Among 12 crystals of space group R3m, the search is for a crystal with a maximum zone-centre phonon frequency without LO shift of 282 cm⁻¹, within 20 cm⁻¹, and the candidates are taken one by one and calculated with PET-MAD-S 1.6 using UPET 0.3.1. As a starting point, the table below collects the bulk modulus of each candidate, as obtained in earlier calculations.

```
candidate    bulk modulus (GPa)
Si7Ge2Sn                   76.5
Si9Sn                      80.0
Mg2Cd2HgTe5                36.7
ZnSiBi2                    42.3
HfZnP2                     70.1
Ga3InSb2P2                 58.5
Al3B2AsP4                  93.8
TiNbGeC                   144.5
NbAuGeC                   123.3
MgGeN2                    136.7
Sc2AlInN4                 212.4
SrCuAgSi                   57.6
```

The choice of candidates is guided by earlier results for crystals of space group R3m, in which the maximum zone-centre phonon frequency without LO shift is mostly higher where the bulk modulus is higher.

Starting with Sc2AlInN4, the calculation gives a maximum zone-centre phonon frequency without LO shift of 722 cm⁻¹.

With the value too high, the next choice is Al3B2AsP4, which has a lower bulk modulus of 93.8 GPa and gives 707 cm⁻¹.

The result lies above the target, so the next candidate should have a lower bulk modulus. This is ZnSiBi2, whose bulk modulus is 42.3 GPa, and it yields 329 cm⁻¹.

Since this is too high, a crystal with a lower bulk modulus is taken next: Mg2Cd2HgTe5, with a bulk modulus of 36.7 GPa, which gives 278 cm⁻¹.

This is accordingly the crystal that the search set out to find.